Strain along [0001] under uniaxial stress and the mean nearest-neighbour distance of CdHgS2 (P3m1)

Calculations with PBEsol in VASP show at which strain along [0001] under uniaxial stress the mean nearest-neighbour distance of CdHgS2 (P3m1) comes to 2.529 Å, within 0.001 Å. The available settings are -2, -1, 0, +1 and +2 %. No others can be used.

The first run, at 0 %, gives 2.534 Å. A value that is too high calls for a change of setting. Since stretching a crystal usually moves its atoms apart, the change went toward −2 %. This gave 2.529 Å. This is close enough to the target of 2.529 Å. The search stops here.